# Searching crystals that contain germanium for a given band gap

Among 8 crystals that contain germanium, I look for one with a band gap of 4.5 eV, allowing 0.2 eV either way. Each candidate is calculated separately with DD-RSH-CAM in VASP. Before these calculations, I relaxed the crystal structures with r2SCAN.

The table below gives the mean atomic mass of each candidate, which is known in advance.

```
candidate    structure  mean atomic mass (u)
GeSe2            I-42d                 76.86
Ge2N2O          Cmc2_1                 37.85
MgGeAs2          I-42d                 61.69
Mg2Ge2As3P          C2                 56.20
ZnGeO3             R-3                 37.20
Mg2Ge2AsP3          C2                 45.21
Al2GeSe          I-42d                 51.39
MgGeAsP     I2_12_12_1                 50.71
```

Among crystals that contain germanium, a higher mean atomic mass mostly goes with a smaller band gap, as earlier results show. This tells me which candidate to try. My first calculation is for MgGeAsP, and it gives 2.0 eV. The result lies below the target. Next I take ZnGeO3, with a lower mean atomic mass of 37.20 u, and obtain 6.0 eV. A straight line through the last two results puts the target at a mean atomic mass of about 42.27 u. Of the crystals left, Mg2Ge2AsP3 comes nearest, with 45.21 u, and it gives 2.1 eV. If I draw a straight line through the last two results, the target falls at a mean atomic mass of about 40.28 u. The closest remaining candidate is Ge2N2O, at 37.85 u, and it yields 5.8 eV. My four runs did not turn up the crystal I was after. Judging by the results and by the rule that steered the search, its mean atomic mass ought to lie between 37.85 u and 45.21 u. I have no untried candidate there, so I stop. The best I found was Ge2N2O, at 5.8 eV.